This report covers a search for the biaxial strain in the (11-20) plane that gives MgZn3O4 (P3m1) an in-plane stress of -1.707 GPa within 0.200 GPa, based on PBEsol calculations in VASP. No settings other than -1, -0.5, +0.5 and +1 % can be run.

Run 1 at +0.5 %: 0.901 GPa. The result so far is too high, and more stretching needs more tensile stress. On that basis the search continues with -0.5 %, which returns -0.912 GPa.

Fitting a straight line to the last two results puts the target near -0.94 %. A run at -1 %, the nearest available setting, yields -1.759 GPa. This agrees with the target within tolerance, which ends the search.